Using HSE06@PBE in GPAW 26.7.0, candidates from 11 films that contain hydrogen are calculated one after another to find an ionisation energy of 3.990 eV, within 0.200 eV. Before these calculations, all structures were relaxed with PBEsol.

The table below lists the band gap for each candidate, taken from earlier calculations.

```json
[
  {"candidate": "RbH(110)", "crystal structure": "rock salt", "film": "12.6 Å", "band gap (eV)": 3.1},
  {"candidate": "CsHF2(100)", "crystal structure": "I4/mcm", "film": "9.2 Å", "band gap (eV)": 8.3},
  {"candidate": "BaHCl(100)", "crystal structure": "P4/nmm", "film": "6.5 Å", "band gap (eV)": 4.2},
  {"candidate": "LaAlH6(11-20)", "crystal structure": "R-3m", "film": "6.4 Å", "band gap (eV)": 3.5},
  {"candidate": "NaLi2H3(10-10)", "crystal structure": "P-3m1", "film": "10.5 Å", "band gap (eV)": 3.0},
  {"candidate": "CsBiHF5(11-20)", "crystal structure": "–", "film": "8 Å, H at the surface", "band gap (eV)": 5.5},
  {"candidate": "AlH3(010)", "crystal structure": "Pnnm", "film": "11.0 Å", "band gap (eV)": 4.0},
  {"candidate": "Sr2MgH5Cl(10-10)", "crystal structure": "–", "film": "9 Å, Cl at the surface", "band gap (eV)": 3.3},
  {"candidate": "SrAlGeH(11-20)", "crystal structure": "P3m1", "film": "8.5 Å", "band gap (eV)": 1.0},
  {"candidate": "Cs2HF(11-20)", "crystal structure": "R-3m", "film": "8.6 Å", "band gap (eV)": 3.1},
  {"candidate": "NaH(001)", "crystal structure": "rock salt", "film": "16.8 Å", "band gap (eV)": 4.1}
]
```

Among films that contain hydrogen, a larger band gap has mostly gone with a higher ionisation energy in earlier results. The choice of candidates follows this trend. A first calculation, for CsHF2(100), yields an ionisation energy of 9.227 eV. With the result too high, LaAlH6(11-20) is chosen for its smaller band gap of 3.5 eV. It yields 5.886 eV. Since the result is above the target, the next candidate has a smaller band gap. The choice is NaLi2H3(10-10) (3.0 eV), which gives 4.232 eV. The value lies above the target, so the search turns to a smaller band gap and takes SrAlGeH(11-20), at 1.0 eV. This gives 4.187 eV. With this result, the crystal sought has been found.